Using UPET with PET-OMat-S, we search for the share of Pt replaced by Ag that gives AuPt3 (Cmmm) a lattice parameter b of 8.0707 Å, accepting any result within 0.0050 Å of this value. Only the settings 0, 4.17, 8.33 and 16.67 % are admissible in the runs, which means that the search proceeds over these values alone.

At 16.67 %, the starting point of the search, the result is 8.1647 Å. With the first run placed at the outermost setting and its result above the target, every remaining candidate lies on one side. The next step is 8.33 %, and it gives 8.0965 Å.

Drawing a straight line through the two most recent results, we estimate that the target is reached near 5.2 %. We therefore run at 4.17 %, the closest available setting, and obtain 8.0943 Å. The last step went in the right direction but not far enough, so we continue further to 0 %, which gives 8.0707 Å. The result therefore agrees with the target of 8.0707 Å within the tolerance, and no further runs are needed.